The target is a density of 6.7 g/cm³, within 0.2 g/cm³, and the candidates are 12 crystals of space group Imma. Calculations with MACE-MPA-0 in MACE are run for one of them at a time. The mean atomic mass is already known for each candidate, as listed below.

| candidate | mean atomic mass (u) |
|---|---|
| VMnCoS4 | 41.9 |
| Cd3SiO | 76.3 |
| LaZn2 | 89.9 |
| Mg2NbO4 | 29.4 |
| ZrVMn | 65.7 |
| VSnS4 | 49.6 |
| Na2BiSbSe4 | 86.6 |
| ScPdIr | 114.5 |
| PbTiO3 | 60.6 |
| InCuSnO4 | 51.6 |
| ScInCdO4 | 48.0 |
| Mg3SiS | 26.6 |

Earlier results for crystals of space group Imma show that those with a higher mean atomic mass mostly have a higher density, and this guides the choice.

First we calculate Mg3SiS and obtain 2.0 g/cm³. We are below the target, so we move to a higher mean atomic mass and take Cd3SiO (76.3 u). The result is 6.7 g/cm³. With this crystal the target of 6.7 g/cm³ is met, and the search ends after two runs.